Among 11 films that contain cadmium, I looked for one with an ionisation energy of 6.15 eV to within 0.10 eV, running PBE+D3 in VASP on one candidate after the other. These runs start from structures that had already been relaxed with PBEsol.

Earlier calculations give the band gap for every candidate, listed below.

| candidate | crystal structure | film | band gap (eV) |
|---|---|---|---|
| Li2CdSiO4(100) | C2/m | 14.4 Å | 1.7 |
| Mg2Cd3O5(001) | – | 12 Å, Mg at the surface | 0.6 |
| In2CdSe4(101) | I-42m | 15.5 Å | 0.9 |
| Zn2CdHgS4(010) | Cm | 3.9 Å | 2.4 |
| CdSO4(100) | Pmn2_1 | 6.5 Å | 3.1 |
| Ba2CdAs2(100) | Cmc2_1 | 9.1 Å | 0.5 |
| Zn2CdTe2Se(11-20) | P3m1 | 8.5 Å | 1.7 |
| Cd5TeSe2S2(100) | I-4m2 | 8.6 Å | 1.1 |
| Sr2Cd3O5(001) | – | 12 Å, Sr at the surface | 0.7 |
| Zn3CdO4(11-20) | P3m1 | 8.2 Å | 1.0 |
| Cd2HgSeS2(11-20) | P3m1 | 8.4 Å | 1.3 |

In earlier results for films that contain cadmium, the band gap and the ionisation energy mostly rise together. A larger band gap therefore points to a higher ionisation energy, and that guides the choice.

1. The search begins with CdSO4(100), which gives 7.64 eV.
2. That is too high, so the next pick has a smaller band gap: Zn2CdHgS4(010), with 2.4 eV. It gives 6.12 eV.

That result is within the tolerance of the target, so this is the crystal the search was after.